We determine the strain along [001] under uniaxial stress at which the transverse strain of GeSe2 (I-42d) reaches -0.260 %, within 0.050 %, using r2SCAN calculations in the unnamed code. Calculations are available only at -1, -0.5, +0.5 and +1 %.

At -0.5 %, the first calculation yields 0.277 %. The value so far is too high. Since a crystal that is stretched in one direction usually shrinks across it, the next run used +0.5 %, which gave -0.275 %. This value falls within the tolerance, and no further runs are needed.